Search among crystals of the NiAs type for a wanted density of states near the Fermi level

Calculations with MS2 (GPAW 26.7.0) were run on one candidate after the other to find which of 8 crystals of the NiAs type has a density of states near the Fermi level of 0.45 states/eV per atom, with a tolerance of 0.03 states/eV per atom. Prior to computing the properties, each structure was relaxed with PBE. Each candidate's mean atomic mass, known before the search, is shown below.

| candidate | mean atomic mass (u) |
|---|---|
| PdSe | 93 |
| HfN | 96 |
| CdTe | 120 |
| FeS | 44 |
| FeSe | 67 |
| ZnTe | 96 |
| CrTe | 90 |
| SiGe | 50 |

The choice of candidates was guided by earlier results for crystals of the NiAs type, in which those with a higher mean atomic mass mostly show a lower density of states near the Fermi level.

For HfN, the first candidate, the result is 0.26 states/eV per atom. Since the value falls short, a candidate with a lower mean atomic mass comes next. That is CrTe (90 u), which gives 1.22 states/eV per atom. Too high. A crystal with a higher mean atomic mass is chosen, PdSe (93 u), and gives 0.47 states/eV per atom. This crystal is therefore the one sought, and the search ends here.